**Finding the number of layers that gives AlAgCl4 (C2/m) a chosen electron affinity**

The task is to find the number of layers that brings the electron affinity of AlAgCl4 (C2/m) to 3.417 eV, within 0.020 eV. Each run is a PBE+D3(BJ) calculation in GPAW. Only the settings 1, 2, 3 and 4 layers are open to us.

At 1 layer, the first run yields 3.204 eV.

The first run used an extreme setting. Its value is too low. Only settings on one side remain. The next run uses 2 layers. It gives 3.408 eV. The target was 3.417 eV. This result lies within the tolerance, so we stop after two runs.